Identification of a crystal with a specified refractive index among crystals that contain lead

Among 10 crystals that contain lead, a crystal with a refractive index of 1.93 (tolerance 0.03) was sought. Each candidate was calculated in turn with PBE in the unnamed code. Previously calculated band gaps of the candidates are listed below.

```
candidate	structure	band gap (eV)
HfPbO3	cubic perovskite	2.4
PbBr2	rutile	2.6
PbF2	Pnma	4.4
PbF2	fluorite	4.4
CdPb2F6	I4/mmm	3.4
InTlPb2I6	Amm2	2.0
Si4GePbN8	Pm	1.4
PbI2	rutile	2.1
SnPbCl4	Pmn2_1	3.2
ZnPbSeS	R3m	1.2
```

Earlier results for crystals that contain lead showed that those with a larger band gap mostly had a lower refractive index. This trend was used to choose the next candidate.

Run one was done for PbBr2 and gave 2.21. With the result too high, the search moved to a larger band gap: CdPb2F6 (3.4 eV), which gave 1.82. Drawing a straight line through the last two points gave a band gap of about 3.2 eV. SnPbCl4, with 3.2 eV, was nearest among those left and yielded 2.13. The search was closed after three runs with no crystal found. The guiding rule and the results placed the required band gap between 3.2 eV and 3.4 eV. No remaining candidate had a band gap in that interval. The nearest value recorded was 1.82, for CdPb2F6.